For SiPb2N2Cl2 (C2/m), we look for the pressure that gives a mean nearest-neighbour distance of 2.218 Å within 0.006 Å. Each run is a calculation with rVV10 in the unnamed plane-wave code. Runs are available at 0, 2, 4 and 6 GPa and at no other settings.

The first run, at 0 GPa, gives 2.256 Å.
Because the current value is too high and pressure usually brings the atoms closer together, the setting is moved accordingly. The run at 2 GPa gives 2.215 Å.
This agrees with the target of 2.218 Å within the tolerance, which concludes the search after two runs.
Exactly 2.218 Å would be expected at about 1.85 GPa, by interpolation between the runs.